At what share of Ge replaced by Hf does the volume per atom of Ge3N4 (Fd-3m) reach 13.0 Å³, within 0.2 Å³? We answer this with calculations using PBE in GPAW 26.7.0. Only the following settings are available for runs: 0, 33.3, 66.7, 83.3 and 100 %.

The first run, at 100 %, gives 13.4 Å³. The result at the extreme setting exceeds the target, which leaves settings on a single side. Of these, 66.7 % is the next to run, and it returns 12.6 Å³. From a straight line through the last two points we estimate 83 %. The closest setting available is 83.3 %, giving 13.0 Å³. This result is close enough to the target of 13.0 Å³, and we stop here after three runs.

Here is the full list of runs from this exercise, kept in the order of calculation.

| share replaced (%) | volume per atom (Å³) |
|---|---|
| 100 | 13.4 |
| 66.7 | 12.6 |
| 83.3 | 13.0 |